This section searches 12 crystals of space group Cc that contain sulfur for a lattice parameter c of 8.043 Å within 0.090 Å, calculating one candidate at a time with r2SCAN in the unnamed code.

For all candidates the mean atomic mass is available in advance. It is listed below.

```
candidate    mean atomic mass (u)
GaInTeS2                    75.25
ScBSO2                      23.96
GaCuTeS                     73.23
Ga2S3                       47.13
Al2S3                       30.03
Sb2TeSeS                    96.43
MgAg2SnTe3S                 96.70
Cu2SnS3                     57.00
CdAg2SnTe3S                107.71
GaCuSeS                     61.08
InCuSeS                     72.35
AgHgAsS3                    79.93
```

The selection relies on a trend found earlier for crystals of space group Cc that contain sulfur: a higher mean atomic mass mostly accompanies a larger lattice parameter c.

For Cu2SnS3, the first candidate, the calculation gives 6.664 Å. This is too low, so a crystal with a higher mean atomic mass is taken next: MgAg2SnTe3S, with a mean atomic mass of 96.70 u. It gives 8.919 Å. A linear estimate from the last two results puts the target near a mean atomic mass of 81.28 u. The closest remaining candidate is AgHgAsS3, with 79.93 u, which yields 7.847 Å. Being below the target, the result points to a crystal with a higher mean atomic mass. For Sb2TeSeS, with 96.43 u, the calculation gives 7.998 Å. This is the crystal that was looked for, and the search stops here.